Suppose we need a mean nearest-neighbour distance of 3.02 Å, within 0.03 Å, and have 12 crystals that contain magnesium to choose from. Using PET-MAD-S 1.6 in UPET 0.3.1, we calculate the mean nearest-neighbour distance of one candidate after another.

This table lists the known mean atomic mass of each candidate.

| candidate | structure | mean atomic mass (u) |
|---|---|---|
| CaMgC4 | Cmmm | 19 |
| MgH2 | rutile | 9 |
| MgBeSe2 | R-3m | 48 |
| MgZn2Ag | Heusler | 66 |
| LiMgN | Pnma | 15 |
| Mg2Zn3O5 | R3m | 32 |
| Mg5Cd3S8 | P-4 | 45 |
| MgZnF4 | Cmmm | 28 |
| MgAgP | P4/nmm | 54 |
| Mg2Ag2CS | P4mm | 51 |
| MgZnCd2S4 | P3m1 | 55 |
| Mg2AgSb | Heusler | 70 |

Earlier results show a rule for crystals that contain magnesium: if the mean atomic mass is higher, the mean nearest-neighbour distance is mostly larger too. The choice follows this rule.

Candidate one is Mg2Ag2CS, and its mean nearest-neighbour distance is 2.26 Å. That is too low, so the next crystal should have a higher mean atomic mass: Mg2AgSb, with 70 u. It gives 3.01 Å. That matches 3.02 Å closely enough, and we have found our crystal.